Task: find the pressure at which NbSbO4 (Cmmm) has a minimum direct gap of 0.48 eV (tolerance 0.02 eV). Method: PBE, in SIESTA. Only the settings 0, 4, 8 and 12 GPa are available for calculation.

First result, at 0 GPa, is 0.77 eV. Since the first run already sat at an end of the range and came out too high, every remaining candidate lies on one side of it. Next: 4 GPa. Result: 0.62 eV. By a straight line through the last two points, the target lies at about 7.7 GPa. Next run at 8 GPa, the nearest possible setting, gives 0.49 eV. This is within the tolerance, and the search ends.